For Al4C3 (R-3m), we look for the pressure at which the bulk modulus comes to 222.0 GPa within 4.0 GPa. All runs use PBEsol and are done in VASP. Runs can be done at 0, 5, 10, 15 and 20 GPa, but not at any setting in between or beyond.

We start at 0 GPa and get 165.5 GPa. Starting at one end of the range gave a value below what we want. From here the search can only go one way, so we try 5 GPa. The result is 184.7 GPa. A straight line through the last two runs reaches the target at about 14.7 GPa. The nearest available setting is 15 GPa, which gives 221.3 GPa. This lies within the tolerance, and we stop here after three runs.